## Which pressure gives Na3ScI6 (Fm-3m) the density we want?

Using PBE in Quantum ESPRESSO 7.5, I look for the pressure at which the density of Na3ScI6 (Fm-3m) equals 3.95 g/cm³, within 0.05 g/cm³. Runs are available at 0, 1.5, 3, 4.5 and 6 GPa and at no other setting.

At 0 GPa, the first result is 3.42 g/cm³. The value so far is too low. Since pressure raises the density, I know which side to search on, and I try 1.5 GPa next. It gives 3.73 g/cm³. I fit a straight line to the last two runs and read off about 2.6 GPa. The run at 3 GPa, the nearest available setting, gives 3.97 g/cm³. That meets the target: at 3 GPa, the result is 3.97 g/cm³, after three runs in total.